Tuning the volume per atom of BaClF (P4/nmm) by varying the share of F replaced by H

Runs with PBE in GPAW were used to locate the share of F replaced by H at which the volume per atom of BaClF (P4/nmm) equals 23.83 Å³ to within 0.02 Å³. We can run the calculations at 0, 25, 50, 75 and 100 % and at no other setting.

A first calculation at 25 % returns 24.08 Å³. Too high, and one result says nothing about the direction. The next run, at 0 %, gives 24.17 Å³. Drawing a straight line through the last two results gives roughly 94 %. The next run is at 100 %, the nearest available setting, and gives 23.83 Å³. This is close enough to 23.83 Å³, and the search ends after three runs.